The question is which biaxial strain in the (11-20) plane gives HfMoN2 (P-3m1) a strain normal to the plane of -1.0 %, within 0.1 %. It was answered by calculations with PBE in VASP 6.6.1. Calculations are available only at the following settings: -1.6, -0.8, +0.8 and +1.6 %.

The search begins at -1.6 %, which gives 1.2 %. The value so far is too high. Since a crystal that is stretched in a plane usually gets thinner across it, the next setting to try is +0.8 %, which gives -0.5 %. A straight line through the last two runs reaches the target at about +1.51 %. The nearest available setting is +1.6 %, which gives -1.0 %. That is close enough to the target of -1.0 %, and the search ends.